**The density of crystals of space group R3 that contain oxygen and a search for a set value**

We search 9 crystals of space group R3 that contain oxygen for a density of 6.66 g/cm³, allowing 0.08 g/cm³. One candidate at a time is calculated with SevenNet-0 in SevenNet. Known values of the mean atomic mass for the candidates are listed here.

| candidate | mean atomic mass (u) |
|---|---|
| LiHf2BiO6 | 66.9 |
| ScAl2InO6 | 31.0 |
| LiTi2BiO6 | 40.8 |
| TiCu2SnO6 | 39.0 |
| CdCuSn2O6 | 50.9 |
| Sc3InO6 | 34.6 |
| YMnO3 | 38.4 |
| LiZr2BiO6 | 49.4 |
| HfZn2SiO6 | 43.3 |

The choice of candidate rests on a trend from earlier results for crystals of space group R3 that contain oxygen. Those with a higher mean atomic mass mostly show a higher density.

The first candidate is LiHf2BiO6, with a density of 8.43 g/cm³.

The value exceeds the target. A crystal with a lower mean atomic mass is next, CdCuSn2O6 with 50.9 u, and it gives 6.71 g/cm³.

Its value matches the target of 6.66 g/cm³ within the tolerance, so this is the crystal we were looking for.